This page records a search among 15 crystals of space group I4/mmm for a formation energy of -0.797 eV/atom, with a tolerance of 0.100 eV/atom. Each candidate is calculated in turn with r2SCAN in the unnamed code.

Earlier calculations give the following mean nearest-neighbour distances for the candidates.

| candidate | mean nearest-neighbour distance (Å) |
|---|---|
| Au2Sn | 2.772 |
| Nb8Sn | 2.844 |
| Nb2Mo | 2.777 |
| TaNi2Si2 | 2.338 |
| AlCuPd2 | 2.619 |
| Sc2CuO4 | 2.002 |
| Ga7In | 2.888 |
| YC2 | 1.677 |
| Ti2Mo | 2.692 |
| YPd2Ge2 | 2.615 |
| Nd2CuO4 | 2.165 |
| HfNi2Si2 | 2.371 |
| Ca2CuCl2O2 | 2.320 |
| NbNi2Si2 | 2.343 |
| Lu2CuO4 | 2.071 |

For crystals of space group I4/mmm, previous results suggest that the formation energy is usually higher when the mean nearest-neighbour distance is larger. This steers the search. We start with Lu2CuO4, which gives -2.900 eV/atom. Since the value is too low, a crystal with a larger mean nearest-neighbour distance comes next. That is Au2Sn, at 2.772 Å, and it yields -0.043 eV/atom. From a straight line through the last two results, the mean nearest-neighbour distance we want is about 2.587 Å. The nearest remaining candidate is YPd2Ge2 (2.615 Å), giving -0.848 eV/atom. That matches the target of -0.797 eV/atom, and the search stops after three runs.